## Matching a wanted elastic constant C12 within crystals of space group P4mm

There are 12 candidates, all crystals of space group P4mm. The goal is an elastic constant C12 of 146 GPa, with a tolerance of 7 GPa. Calculations use PET-OMAD-S in UPET, one crystal at a time.

Earlier calculations give the mean nearest-neighbour distance of each candidate:

| candidate | mean nearest-neighbour distance (Å) |
|---|---|
| Hf3WCN3 | 2.175 |
| Hf2Si2SeS | 2.617 |
| Hf2Si2PBr | 2.645 |
| TiAlPt2 | 2.568 |
| Al3NiPtRh | 2.544 |
| Al3NiRhRu | 2.527 |
| CaSc2Sn2 | 2.889 |
| La2Al6AgAu | 2.679 |
| CaSc2Ge2 | 2.682 |
| Zn2PbAsP | 2.573 |
| Zr2Si2SeS | 2.628 |
| CaSc2Si2 | 2.674 |

The choice is guided by earlier results for crystals of space group P4mm. There, a larger mean nearest-neighbour distance usually means a lower elastic constant C12. The search starts with Hf3WCN3. The result is 243 GPa. That is too high. The next candidate has a larger mean nearest-neighbour distance: Al3NiRhRu, at 2.527 Å. It gives 140 GPa. This is the crystal that was looked for. The search took two runs.